## B2SeC (single layer): setting the band gap by share of Se replaced by S

Calculations with LDA, run in Quantum ESPRESSO, are used to find the share of Se replaced by S at which B2SeC (single layer) has a band gap of 0.4 eV to within 0.1 eV. All structures were relaxed with PBEsol before these calculations. No settings other than 0, 33.3, 66.7 and 100 % are available for calculation.

The search starts at 33.3 %, which gives 0.9 eV.

Too high, but a single run cannot show which way to go. A second run at 100 % gives 1.3 eV.

Reversing direction, the next run at 0 % returns 0.5 eV.

That is close enough to 0.4 eV, and the search finishes here.

Each run mentioned above appears in the following table, earliest first.

```
share replaced (%)  band gap (eV)
33.3                          0.9
100                           1.3
0                             0.5
```